This section looks for a longitudinal speed of sound of 3.316 km/s, within 0.070 km/s, among 13 crystals that contain tellurium. We compute the longitudinal speed of sound of each candidate separately, with PET-OMAD-S in UPET 0.3.1. Each candidate is listed below with its known mean atomic mass.

```
candidate           mean atomic mass (u)
KInTe2 (I4/mcm)                      102
Zn3HgTeSe2S (Pm)                      89
Zn3TeS2 (P3m1)                        65
HgCdTe2 (P-4m2)                      142
ZnHg3Te2S2 (Cm)                      123
MgCdTeSe (P4/mmm)                     86
Ge3TeSe2 (P2/m)                       84
Cu2HgSiTeSeS2 (Cm)                    78
Mg7Te6Se (R-3m)                       72
Zn3Be2Te3Se2 (R3m)                    75
Cd2TeS (P-4m2)                        96
Bi3Sb2Te5 (R-3m)                     151
Pb8Te7Se (Fmm2)                      164
```

Among crystals that contain tellurium, earlier results link a higher mean atomic mass to a lower longitudinal speed of sound in most cases. This guides the search.

1. The search begins with Cu2HgSiTeSeS2, which gives a longitudinal speed of sound of 3.981 km/s.
2. Too high. The next candidate should have a higher mean atomic mass. Cd2TeS, at 96 u, gives 3.515 km/s.
3. The last two results suggest, on a straight line, a mean atomic mass of about 104 u. So KInTe2 comes next, with 102 u. It gives 2.512 km/s.

The search ended without a match. The results so far and the search rule place the wanted crystal at a mean atomic mass between 96 u and 102 u. No untried candidate falls in that range. The closest result was that of Cd2TeS, at 3.515 km/s.